## Adjustment of share of In replaced by Zr to reach a target lattice parameter a in InN (zinc blende)

The search concerns InN (zinc blende) and asks which share of In replaced by Zr brings its lattice parameter a to 4.9901 Å, within 0.0007 Å. The answer is obtained from PBEsol calculations in the unnamed plane-wave code. Calculations are available only at 0, 3.7, 6.25 and 12.5 %.

The first run, at 0 %, gives 4.9866 Å.
A value that is too low at the very edge of the range leaves only one direction open. Accordingly, 3.7 % is tried next, with a result of 4.9904 Å.
This lies within the tolerance, and no further runs are required.
If interpolated between the runs, a value of exactly 4.9901 Å is obtained at approximately 3.41 %.